r2SCAN calculations in the unnamed plane-wave code are run on 14 crystals of space group P3m1, one at a time, until one shows a c-axis lattice thermal conductivity at 300 K of 24 W/(m K) within 1 W/(m K). The transverse speed of sound of every candidate is known from earlier calculations and listed below.

```
candidate    transverse speed of sound (km/s)
Al3GaIn2As6                              2.84
Ga5InAs6                                 2.82
Al2GaSbAs2                               3.02
In2AsP                                   2.48
Ga2InAs2P                                2.84
AlIn2AsP2                                2.89
Si5Sn                                    4.21
Si5Ge                                    4.83
Si7Ge5                                   4.18
Ga2InSbAs2                               2.50
ZnCdO2                                   1.99
Mg2ZnCdO4                                2.80
Al3GaIn2Sb6                              2.40
Cd2HgS3                                  1.70
```

The choice follows a trend from earlier results for crystals of space group P3m1: where the transverse speed of sound is higher, the c-axis lattice thermal conductivity at 300 K is mostly higher as well.

For Si7Ge5, the first candidate, the calculated c-axis lattice thermal conductivity at 300 K is 32 W/(m K). Since the value exceeds the target, we pick Al2GaSbAs2, with a lower transverse speed of sound of 3.02 km/s. Its result is 24 W/(m K). This crystal is the match, and the search concludes.